At which share of Sn replaced by Si does the Debye temperature of Sn (diamond) reach 426.01 K, within 20.00 K? We answer this with PBEsol calculations in VASP. Only a fixed set of settings can be used. These are 0, 12.5, 62.5, 75 and 100 %.

The first run, at 12.5 %, gives 218.62 K.

The result is too low, and one run cannot tell us which way to move. At 75 % we get 412.22 K.

It is within the tolerance. So two runs were enough to reach the target.